This section determines the biaxial strain in the (010) plane at which MnCo4W3P4 (Pm) has a density of 11.20 g/cm³, to within 0.02 g/cm³, using MACE-MPA-0 calculations in MACE 0.3.16. Only a fixed set of settings could be run, namely -1.6, -0.8, 0, +0.8 and +1.6 %.

My first calculation was made at +0.8 % and gave 11.29 g/cm³. The last result was too high, and because stretching a crystal usually lowers its density, the following run used +1.6 %. It returned 11.20 g/cm³. This falls within the tolerance, and the search was complete.